The share of Ni replaced by Pt needed for a chosen volume per atom in NiSe2 (CdI2 type)

Target: a volume per atom of 17.94 Å³ for NiSe2 (CdI2 type), with a tolerance of 0.20 Å³. We vary the share of Ni replaced by Pt and calculate each case with r2SCAN+D3(BJ) in the unnamed code. The settings we can actually compute are 0, 33.3, 66.7 and 100 %, and no others.

We start at 33.3 % and get 18.83 Å³. This is above the target, and one run is not enough to know which way to move. At 100 % the result is 21.03 Å³. The linear estimate from the last two runs is about 6 %. The nearest setting we can use is 0 %: 17.93 Å³. That is inside the tolerance. No further runs are needed.